Calculations with PBEsol in VASP 6.6.1 are carried out at several settings of pressure in order to determine where the change in volume per atom of TiTaO4 (Cmmm) reaches -3.98 %, within 0.10 %. Runs can be carried out at 2.5, 5, 7.5 and 10 GPa only.

Starting at 7.5 GPa, the value obtained is -3.09 %. This is too high. Since a single run does not show in which direction to move, a second run is made at 2.5 GPa, giving -1.08 %. On a linear estimate from the last two runs, the target lies near 9.7 GPa. The closest setting available is 10 GPa, and the result there is -3.96 %. The deviation from -3.98 % is within the tolerance. The search is therefore complete after three runs.